# Screening crystals that contain potassium for a wanted volume per atom

Here there are 13 crystals that contain potassium, and the goal is the one whose volume per atom comes to 33.13 Å³, within 1.00 Å³. Each candidate is calculated separately with PBEsol, using GPAW.

To guide the choice, this is the mean atomic mass of every candidate, already known:

| candidate | mean atomic mass (u) |
|---|---|
| KInBrCl (P4mm) | 67.32 |
| KYNb2O6 (I-42m) | 40.98 |
| Rb2KBiF6 (Fm-3m) | 53.30 |
| KSiB12 (P4/mmm) | 14.06 |
| KSrHfBiO6 (F-43m) | 61.02 |
| Cs5KTe2H2 (I4/mmm) | 96.09 |
| KAlTeS (Pmm2) | 56.44 |
| KZnAs (P-6m2) | 59.80 |
| K2AgSbBr6 (Fm-3m) | 78.72 |
| K4CdAsP (R3m) | 53.53 |
| K2GaTlBr6 (Fm-3m) | 83.17 |
| KTi2BiO6 (Pmm2) | 43.98 |
| KMo3S3 (P6_3/m) | 60.45 |

What guides the choice is a trend in earlier results for crystals that contain potassium: where the mean atomic mass is higher, the volume per atom is mostly larger too.

1. We start with KInBrCl, and its volume per atom comes out as 27.89 Å³.
2. The value is too low. The next choice is therefore K2AgSbBr6, which has a higher mean atomic mass of 78.72 u, and its result is 33.35 Å³.

That matches the target of 33.13 Å³, so this is the crystal the search was after.